The task: among 8 crystals of two elements, find one whose band gap is 1.3 eV, within 0.2 eV. We run G0W0@PBEsol in VASP for one crystal at a time. Before these calculations, the structures had been relaxed with PBEsol. The mean atomic mass is already known for every candidate. Here it is:

```
candidate  structure  mean atomic mass (u)
BaO        NiAs type                 76.66
GeC           P6_3mc                 42.32
WO3           P4/nmm                 57.96
SiO2        fluorite                 20.03
Al2O3           R-3c                 20.39
Li2O           Pn-3m                  9.96
NaH        rock salt                 12.00
SnC             P3m1                 65.36
```

To choose, we use what earlier results show for crystals of two elements. Those with a higher mean atomic mass mostly have a smaller band gap. The first candidate is GeC. Its band gap comes out as 2.9 eV. We are above the target. So we look for a higher mean atomic mass. WO3, at 57.96 u, gives 1.2 eV. That is close enough to 1.3 eV. This crystal is the one we wanted.